This entry tracks a search for the biaxial strain in the (001) plane that brings the Fermi velocity of CrMoN2 (Pmm2) to 3.472 ×10⁵ m/s, within 0.008 ×10⁵ m/s, using PBE calculations in Quantum ESPRESSO 7.5. Bear in mind that we can only look at -1, 0, +1 and +2 %, since those are the settings for which runs can be done here.

The first run, at 0 %, gives 3.420 ×10⁵ m/s. That is too low, and one run alone does not show which way to move, so a second run was made at +2 %. It gives 3.310 ×10⁵ m/s. From the last two runs, a linear estimate places the target at about -0.9 %. At -1 %, the closest available setting, the result is 3.476 ×10⁵ m/s. That is close enough to the target of 3.472 ×10⁵ m/s, and the search ends.